At which biaxial strain in the (0001) plane does the density of Mo4Se3S5 (P3m1) come to 5.92 g/cm³, within 0.02 g/cm³? This is determined with rev-vdW-DF2 in VASP. Calculations are available for -2, -1, 0, +1 and +2 % only.

Starting at 0 %, a value of 5.75 g/cm³ is obtained. It is known that stretching a crystal usually lowers its density. As the current value is too low, −1 % is run next and gives 5.84 g/cm³. A straight line through the last two runs reaches the target at about −1.9 %. The nearest available setting, −2 %, gives 5.93 g/cm³. This is within the tolerance, and the search is ended.

The runs are summarised in the following table, in the order in which they were carried out.

```
strain (%)  density (g/cm³)
0                      5.75
−1                     5.84
−2                     5.93
```